Out of 13 crystals that contain selenium, which one has a mean nearest-neighbour distance of 2.80 Å within 0.02 Å? Candidates are calculated one at a time with rev-vdW-DF2 in VASP 6.6.1 to answer this. The mean atomic mass, known beforehand for all candidates, is given in the table below.

| candidate | mean atomic mass (u) |
|---|---|
| GeBi2Se4 (R-3m) | 115.2 |
| Mo4Te2Se3S3 (Pm) | 81.0 |
| SnPbSe3 (R3m) | 112.6 |
| Zr2Te3Se (P3m1) | 107.4 |
| Ge4Se3S (Pc) | 69.9 |
| WMoSnSe6 (P3m1) | 96.9 |
| TiTeSe (P-6m2) | 84.8 |
| SeI2 (rutile) | 110.9 |
| Sr3Co2Se5Cl2 (I4/mmm) | 70.5 |
| Mn2P2Se3S3 (R3) | 50.5 |
| Sn2SeS (Pmn2_1) | 87.1 |
| HfSn4Se10 (P-3m1) | 96.2 |
| Pt2SeS3 (P3m1) | 94.2 |

In earlier results for crystals that contain selenium, those with a higher mean atomic mass have mostly had a larger mean nearest-neighbour distance as well, and this guides the choice here.

The search begins with Mn2P2Se3S3, for which the mean nearest-neighbour distance is 2.22 Å. The result is too low, so a crystal whose mean atomic mass is higher comes next. That is SnPbSe3 (112.6 u), which gives 2.81 Å. This is the crystal we were looking for, so the search stops here.